## Maximum zone-centre phonon frequency without LO shift of GeN2 (Pa-3) as a function of biaxial strain in the (001) plane

The runs below seek the biaxial strain in the (001) plane at which GeN2 (Pa-3) has a maximum zone-centre phonon frequency without LO shift of 994.26 cm⁻¹, within 1.00 cm⁻¹. All of them were carried out with PBEsol in the unnamed plane-wave code. The settings available for runs are 0, +0.5, +1 and +1.5 %, and each run uses exactly one of them.

The search begins at +1.5 %, where the result is 975.05 cm⁻¹. The search began at one end of the settings, where the result turned out too low. Only one direction was left open after that, and the following run, at +0.5 %, gave 987.56 cm⁻¹.

Drawing a straight line through the two most recent results puts the target at about -0.04 %. The closest setting that can be used is 0 %, which gives 994.15 cm⁻¹. This meets the target of 994.26 cm⁻¹ within the tolerance, and the search stopped after three runs in total.